For AlAg (C2/m), which biaxial strain in the (100) plane gives a strain normal to the plane of -1.611 %? A result within 0.200 % counts. We find out with PBE in Quantum ESPRESSO. Keep the available settings in mind. They are -1, -0.5, +0.5 and +1 %, and nothing in between.

We start at -0.5 %. The result is 0.840 %.

With the value too high, we look to what we know: a crystal that is stretched in a plane usually gets thinner across it. This points to +1 %, which gives -1.477 %. That falls within the tolerance. We are done after two runs.